We want the number of layers at which SnSe2 (CdI2 type) has a minimum direct gap of 1.39 eV, to within 0.01 eV, and we find it with r2SCAN+rVV10 calculations in VASP. These calculations start from structures that had already been relaxed with another method, PBE+D3(BJ). Results can be obtained for 1, 2, 3 and 5 layers and nothing in between.

A first calculation at 2 layers yields 1.21 eV.

That lies below the target. To see which way to go, a second run is made at 1 layer, and it gives 1.39 eV. With this result inside the tolerance, the search is complete after two runs.